Which of 12 crystals of two elements has a band gap of 3.2 eV, within 0.3 eV? We calculate the band gap for one candidate at a time with GLLB-SC in GPAW 26.7.0. The crystal structures come from a prior relaxation with LDA. Below, each candidate appears with its known mean atomic mass.

```
candidate    structure  mean atomic mass (u)
ZnS        zinc blende                  48.7
SnO2            rutile                  50.2
SiSn              R-3m                  73.4
BP         zinc blende                  20.9
MgF2            rutile                  20.8
GeO2            rutile                  34.9
TiO2             Fd-3m                  26.6
BN            wurtzite                  12.4
SiC               R-3m                  20.0
GaSb       zinc blende                  95.7
AlN           wurtzite                  20.5
GaP        zinc blende                  50.3
```

The choice follows a trend in earlier results for crystals of two elements: where the mean atomic mass is higher, the band gap is mostly smaller.

1. The first candidate is GaP, with a band gap of 2.5 eV.
2. Too low, so we turn to ZnS, whose mean atomic mass of 48.7 u is lower. It gives 3.9 eV.
3. This is too high, so the next candidate has a higher mean atomic mass: SnO2, at 50.2 u. It gives 3.3 eV.

This crystal is the one the search looks for, so the search ends here.